# Worked example: choosing from crystals that contain tellurium by maximum zone-centre phonon frequency without LO shift

We are given 12 crystals that contain tellurium and wish to find one whose maximum zone-centre phonon frequency without LO shift lies within 7.0 cm⁻¹ of 313.0 cm⁻¹. The maximum zone-centre phonon frequency without LO shift is computed for a single candidate at a time, with PET-OMAD-S in UPET. The table lists the candidates together with their mean atomic masses, which are already known.

| candidate | structure | mean atomic mass (u) |
|---|---|---|
| PdTe2 | CdI2 type | 121 |
| Sn2Pb6TeSe7 | Pm | 135 |
| CdPb2TeSe2 | Immm | 135 |
| Cd3TeSe2 | P-3m1 | 104 |
| Sn2Pb3Te4Se | I4mm | 145 |
| Zn3HgTe4 | P3m1 | 113 |
| Sr6TeCN2 | P4/mmm | 69 |
| KLaTe2 | R-3m | 108 |
| ZnTe | P6_222 | 96 |
| Te2Se7 | P1 | 90 |
| Cd8Te7S | Pmmm | 114 |
| Mg2Cd4Te3Se3 | P3m1 | 93 |

We are guided by earlier results for crystals that contain tellurium: within this group, a higher mean atomic mass mostly goes with a lower maximum zone-centre phonon frequency without LO shift.

1. The search opens with KLaTe2, which gives 129.8 cm⁻¹.
2. To bring the value up, we move to Sr6TeCN2, whose mean atomic mass of 69 u is lower. Its result is 482.4 cm⁻¹.
3. From a linear estimate, a mean atomic mass of about 88 u should hit the target. Of the remaining crystals, Te2Se7 is closest at 90 u, and its result is 214.4 cm⁻¹.

After three runs, the position is as follows. The search rule and the values already obtained place the wanted mean atomic mass between 69 u and 90 u, yet no remaining candidate lies within those limits. The nearest we came was Te2Se7, with 214.4 cm⁻¹.